We look for the strain along [010] under uniaxial stress at which the minimum direct gap of Al5Ga2InSb2As6 (Pm) equals 0.632 eV, allowing a tolerance of 0.006 eV. The answer comes from calculations with PBE in CP2K 2026.2. All structures were first relaxed with PBEsol. Only then were the listed properties calculated, with a different method. For this question, results exist at -2, -1, 0, +1 and +2 % only.

At +1 %, the starting point, the result is 0.654 eV. This is too high, and with only one run it is not yet clear which way to go. A second run is therefore made at +2 %, giving 0.671 eV. Drawing a straight line through the last two points gives about -0.3 % for the target. The nearest setting we can use is 0 %. It gives 0.629 eV. That result is close enough to the target of 0.632 eV, and no further runs are needed.